Here is the search for a band gap of 4.806 eV, within 0.200 eV, among 9 crystals that contain sodium. Each candidate was calculated in turn with LDA in FLEUR MaX-R8.1. All structures had been relaxed beforehand with PBEsol. Here are the known values of the mean atomic mass for all the candidates.

```
candidate   structure  mean atomic mass (u)
NaSn2            Fmmm                  86.8
Na5Li3HfO6         R3                  27.4
Na4Cl3F         Pm-3m                  27.2
Na2MgCl4         Pbam                  30.3
NaLiTaNbO6         R3                  40.0
Na4MgAu          I422                  52.2
NaLaMg4P4        P2/m                  38.3
NaSbO3            R-3                  38.5
NaMoO3           R-3c                  33.4
```

To choose, I relied on what earlier results show for crystals that contain sodium: where the mean atomic mass is higher, the band gap is mostly smaller. The first candidate was Na4MgAu, and its band gap came out as 0.000 eV. The value was below the target. Going to a lower mean atomic mass meant Na4Cl3F, at 27.2 u, which gave 4.780 eV. Since this is within the tolerance, this crystal is the answer, found after two runs.